## Finding a crystal with a required defect formation energy among silicon vacancies in crystals that contain silicon

We wish to identify which of 11 silicon vacancies in crystals that contain silicon comes within 0.500 eV of a defect formation energy of 2.379 eV. Each candidate is calculated separately in VASP with PBE.

The table below lists the outward shift of the neighbours of each candidate, as known from earlier calculations.

```
candidate    crystal structure                                                      defect  mean outward shift of neighbours (Å)
ZnSiH6                    Imma                                Si vacancy, cell of 31 atoms                                  -0.2
W3MoSi8                   Immm                  Si vacancy (site 3 of 3), cell of 35 atoms                                   0.0
Ni2RuMo3Si3               P3m1        Si vacancy (next to 1 Ni and 3 Ru), cell of 35 atoms                                  -0.4
SiC                        R3m                  Si vacancy (site 4 of 5), cell of 39 atoms                                   0.3
CoNi3Si8                  Cmmm  Si vacancy (next to 2 Co, 2 Ni and 6 Si), cell of 23 atoms                                   0.0
TaSi2                   P6_422                                Si vacancy, cell of 26 atoms                                   0.0
TiTaSi2                   R-3m                                Si vacancy, cell of 27 atoms                                   0.0
Si2GeN4                 P2_1/m                  Si vacancy (site 1 of 2), cell of 27 atoms                                   0.1
Si2Ge2SnC                 Imm2                 Si vacancy (next to 4 Ge), cell of 29 atoms                                  -0.5
ZrHfSi2O8                I-4m2                  Si vacancy (site 1 of 2), cell of 35 atoms                                   0.1
Si7C3                      R3m                  Si vacancy (site 7 of 7), cell of 29 atoms                                   0.0
```

Within silicon vacancies in crystals that contain silicon, earlier results show that the defect formation energy is mostly higher when the outward shift of the neighbours is larger. This observation guides the choice that follows.

Our starting candidate is the Si vacancy in Si2GeN4, whose defect formation energy is found to be 11.274 eV. Since the value is too high, the next candidate should have a smaller outward shift of the neighbours. We take the Si vacancy in Ni2RuMo3Si3 (-0.4 Å) and find 1.818 eV. Because this is too low, the next run is for the Si vacancy in W3MoSi8, a crystal with a larger outward shift of the neighbours (0.0 Å). It yields 2.518 eV. This meets the target: the Si vacancy in W3MoSi8 gives 2.518 eV. The search required three runs.